### Setting the biaxial strain in the (100) plane to reach a target mean nearest-neighbour distance in BiSbAs2O10 (P-1)

Using MACE-MPA-0 in MACE 0.3.16, we searched for the biaxial strain in the (100) plane at which BiSbAs2O10 (P-1) has a mean nearest-neighbour distance of 1.7975 Å, within 0.0006 Å. Only -2, -1, 0, +1 and +2 % are available as settings for the runs.

At 0 %, the result is 1.8030 Å. The current result is too high. Because stretching a crystal usually moves its atoms apart, the search moved to -2 %, which gave 1.7973 Å. The search stops here, since the result matches 1.7975 Å within the tolerance. Interpolated between runs, 1.7975 Å is reached at about -1.93 %.